At which pressure does Ba2SrTi3O9 (Cmmm) have a lattice parameter a of 5.5087 Å? We accept a deviation of 0.0070 Å. The calculations use r2SCAN in VASP 6.6.1. Only the settings 0, 4, 8, 12 and 16 GPa can be used for the runs.

We start at 0 GPa. The result is 5.6184 Å. The value so far is too high. Since pressure usually shortens the lattice parameters, we move to 4 GPa. It gives 5.5794 Å. A linear estimate from the last two runs gives about 11.3 GPa. The nearest setting available is 12 GPa. There we get 5.5113 Å. This lies within the tolerance. The search took three runs.